The aim here is to find the strain along [010] under uniaxial stress at which MnFe2Pt (Pmm2) has a volume per atom of 13.40 Å³, give or take 0.01 Å³, using calculations with PBE in VASP 6.6.1. Only certain settings are open to the calculations here, namely -3, -1.5, 0, +1.5 and +3 %.

We begin at -3 %, which yields 13.36 Å³.

So far the value is too low. Since stretching a crystal usually gives it more volume, the next setting to try is -1.5 %, which gives 13.40 Å³.

The result is within the tolerance, so the search finishes after two runs.